Selecting from crystals of space group P-6m2 on the basis of basal-plane product of resistivity and mean free path

Which of 10 crystals of space group P-6m2 has a basal-plane product of resistivity and mean free path of 8.07 ×10⁻¹⁶ Ω m², within 0.30 ×10⁻¹⁶ Ω m²? The basal-plane product of resistivity and mean free path is calculated with PBE in VASP 6.6.1 for one candidate at a time. Values of the Fermi velocity for all candidates are available from earlier calculations and appear below.

| candidate | mean Fermi velocity (×10⁵ m/s) |
|---|---|
| ZrWSi2 | 3.954 |
| Al2CoCu | 4.172 |
| AlCo2Ni | 1.920 |
| ZrWGe2 | 3.637 |
| In3Ag | 9.883 |
| CoNi2Pd | 2.656 |
| NiRu2Mo | 2.846 |
| TiCo2Ag | 3.148 |
| ZrWC2 | 4.879 |
| Co2CuRu | 3.160 |

Since earlier results for crystals of space group P-6m2 show a higher Fermi velocity mostly going with a larger basal-plane product of resistivity and mean free path, the candidates are chosen accordingly.

For Al2CoCu, the first candidate, the result is 12.62 ×10⁻¹⁶ Ω m².

Next, because the value is too high, comes TiCo2Ag, whose Fermi velocity of 3.148 ×10⁵ m/s is lower. Its result is 8.13 ×10⁻¹⁶ Ω m².

The crystal thus meets the target within the tolerance, and the search ended.